Target: a band gap of 3.16 eV for CdCl2 (R-3m), give or take 0.01 eV. The setting to find is the biaxial strain in the (0001) plane. Calculations are done with PW91 in FLEUR. The geometries come from an earlier relaxation with PBE+D3(BJ), not from the method used for the values. The available settings are 0, +1, +2 and +3 %. There are no runs at any other setting.

The first calculation, at 0 %, yields 3.41 eV. Too high at an extreme setting means the search can only move one way. The next run uses +1 % and returns 3.33 eV. A linear estimate from the last two runs gives about +3.1 %. The closest available setting is +3 %, and it gives 3.16 eV. This lies within the tolerance of the target, and the search is done.